# Setting the biaxial strain in the (110) plane to match a wanted strain normal to the plane for LaEuP2O8 (I-4m2)

The question here is at which biaxial strain in the (110) plane the strain normal to the plane of LaEuP2O8 (I-4m2) reaches −3.1 %, within 0.3 %. We answer it with PET-OMat-S calculations in UPET. Calculations are possible at -2, -1, +1 and +2 %, and at no other settings.

The first run, at −1 %, gives 1.5 %. The result so far is too high. Since a crystal that is stretched in a plane usually gets thinner across it, the next run moves to +2 %, which gives −2.9 %. This is within the tolerance of the target, so the search stops here.